The aim was to find, among 14 crystals that contain carbon, one whose band gap is 1.41 eV to within 0.10 eV. I used HSE03 in VASP 6.6.1 and calculated one candidate at a time. I had relaxed the crystal structures with PBEsol before these calculations. The mean atomic mass of each candidate is already known and is listed below.

```
candidate	mean atomic mass (u)
CaC2 (P-1)	21.37
SiC (zinc blende)	20.05
SnC (zinc blende)	65.36
MgAl2C2 (P-3m1)	20.46
SiC (wurtzite)	20.05
CsRb3CuIrC4 (P3m1)	69.31
Cs3RbCuIrC4 (P3m1)	78.80
Na2Sr2CS (P-6)	44.22
Cs2Rb2CuIrC4 (P3m1)	74.06
In2CS (P3m1)	68.43
ScAlTeC (R3m)	52.89
Si5SnC6 (P3m1)	27.60
SiC (P6_3mc)	20.05
TiSiC2 (P3m1)	24.99
```

I relied on a trend seen in earlier results for crystals that contain carbon: where the mean atomic mass is higher, the band gap mostly falls.

A first run for TiSiC2 gives 1.53 eV. The result lies above the target, so the next candidate was Si5SnC6, with a higher mean atomic mass of 27.60 u. Its result is 1.34 eV. This is the crystal sought, with a value that matches 1.41 eV within the tolerance.